### Selecting a crystal by its band gap from among crystals of space group C2 that contain oxygen

Which of 12 crystals of space group C2 that contain oxygen has a band gap of 3.753 eV, within 0.070 eV? The band gap is calculated for one candidate at a time, with LDA in VASP 6.6.1.

The following table gives the mean nearest-neighbour distance of the candidates, as obtained in earlier calculations.

```
candidate      mean nearest-neighbour distance (Å)
YScSi2O7                                      1.72
Mg8S3O5                                       2.04
LaScTaNbO8                                    1.96
GeO2                                          1.76
AlGaP2O8                                      1.57
Ga3AsP2O12                                    1.62
LuYTa2O8                                      1.96
SiO2                                          1.61
Si3SnO8                                       1.65
TiSi3O8                                       1.63
LaScNb2O8                                     1.95
ZrHf2Si2SnO12                                 1.75
```

In earlier results for crystals of space group C2 that contain oxygen, the mean nearest-neighbour distance and the band gap mostly move in opposite directions: a larger mean nearest-neighbour distance goes with a smaller band gap. This is used to select the next candidate.

1. Starting with LaScNb2O8, the band gap is found to be 3.216 eV.
2. The value is below the target, which points to a smaller mean nearest-neighbour distance. Accordingly, GeO2 (mean nearest-neighbour distance 1.76 Å) is calculated and gives 3.433 eV.
3. Since the value lies below the target, YScSi2O7 follows, with its smaller mean nearest-neighbour distance of 1.72 Å. It yields 4.755 eV.
4. From the last two results, a linear estimate places the target near a mean nearest-neighbour distance of 1.75 Å. ZrHf2Si2SnO12, with 1.75 Å, is the nearest candidate left and gives 3.769 eV.

The search ends with ZrHf2Si2SnO12: its value of 3.769 eV meets the target, after four runs in total.